# The mean nearest-neighbour distance of Mg3NF3 (Pm-3m) as a function of biaxial strain in the (111) plane

The question for Mg3NF3 (Pm-3m) is at which biaxial strain in the (111) plane its mean nearest-neighbour distance reaches 2.123 Å, within 0.002 Å. We answer it with PET-OMAD-S calculations in UPET. Runs exist for -1.2, 0, +1.2 and +2.4 % and for no other settings, so the question has to be answered on this grid.

The first run, at 0 %, gives 2.109 Å. As stretching a crystal usually moves its atoms apart, and the present value is too low, the search moves towards +2.4 %. With this setting we obtain 2.135 Å. A linear estimate based on the last two runs places the target at roughly +1.3 %. At +1.2 %, the closest setting we can use, the result is 2.122 Å. This agrees with the target within the tolerance, which concludes the search.